**A screen of films with (100) faces by ionisation energy**

The search covers 15 films with (100) faces, looking for an ionisation energy of 6.17 eV with a tolerance of 0.10 eV. Each candidate is calculated separately with HSE06@PBE in GPAW 26.7.0. Structural relaxation preceded these calculations and used LDA. Earlier calculations give the band gap of each candidate, listed in the table below.

```json
[
  {"candidate": "Al3AsP2(100)", "crystal structure": "Imm2", "film": "7.8 Å", "band gap (eV)": 2.05},
  {"candidate": "GaTlSe2(100)", "crystal structure": "I4/mcm", "film": "7.8 Å", "band gap (eV)": 1.32},
  {"candidate": "KAuCl4(100)", "crystal structure": "I4/mcm", "film": "10.6 Å", "band gap (eV)": 2.92},
  {"candidate": "GaAlP2(100)", "crystal structure": "P-4m2", "film": "17.3 Å", "band gap (eV)": 1.79},
  {"candidate": "PbClF(100)", "crystal structure": "P4/nmm", "film": "8.0 Å", "band gap (eV)": 4.80},
  {"candidate": "TaAlO4(100)", "crystal structure": "I-4m2", "film": "7.6 Å", "band gap (eV)": 5.05},
  {"candidate": "B3PN2(100)", "crystal structure": "Imm2", "film": "5.5 Å", "band gap (eV)": 2.76},
  {"candidate": "Zn3SeS2(100)", "crystal structure": "Imm2", "film": "5.7 Å", "band gap (eV)": 3.32},
  {"candidate": "MgZnF4(100)", "crystal structure": "Cmmm", "film": "6.5 Å", "band gap (eV)": 7.08},
  {"candidate": "ZrHfO4(100)", "crystal structure": "Pmmn", "film": "7.1 Å", "band gap (eV)": 5.40},
  {"candidate": "RbGaF4(100)", "crystal structure": "I-4m2", "film": "3.7 Å", "band gap (eV)": 6.79},
  {"candidate": "Ga2InAs3(100)", "crystal structure": "Imm2", "film": "4.1 Å", "band gap (eV)": 2.17},
  {"candidate": "BeGaAgS3(100)", "crystal structure": "P-1", "film": "14.6 Å", "band gap (eV)": 1.64},
  {"candidate": "Ga3InO6(100)", "crystal structure": "–", "film": "12 Å, In at the surface", "band gap (eV)": 3.87},
  {"candidate": "ZrO2(100)", "crystal structure": "Pca2_1", "film": "7.8 Å", "band gap (eV)": 5.51}
]
```

Earlier results for films with (100) faces show that those with a larger band gap mostly have a higher ionisation energy, and this guides the choice of candidates.

The search opens with KAuCl4(100), at 7.97 eV.

Since the result exceeds the target, the next choice is GaTlSe2(100), whose band gap of 1.32 eV is smaller. It yields 6.11 eV.

This crystal is the one sought, which ends the search after two runs.